For WMo3Se2S6 (Pm), the task is to locate the strain along [010] under uniaxial stress that gives a transverse strain of 0.093 %, with a tolerance of 0.020 %. The runs are done with PET-OMat-S+D3(BJ) in UPET 0.3.1. We cannot choose the setting freely, because runs are possible only at -1, -0.5, +0.5 and +1 %.

Our first run is at +1 %. It gives −0.217 %.

As a crystal that is stretched in one direction usually shrinks across it, and the present value is too low, the search moves towards +0.5 %. With this setting we obtain −0.109 %.

A linear estimate based on the last two runs places the target at roughly −0.44 %. At −0.5 %, the closest setting we can use, the result is 0.102 %.

Since this lies within the tolerance, no further runs are needed. In total the search took three runs.

For reference, the runs described in this section are gathered below, listed in the order in which they were performed.

```json
[
  {"strain (%)": 1, "transverse strain (%)": -0.217},
  {"strain (%)": 0.5, "transverse strain (%)": -0.109},
  {"strain (%)": -0.5, "transverse strain (%)": 0.102}
]
```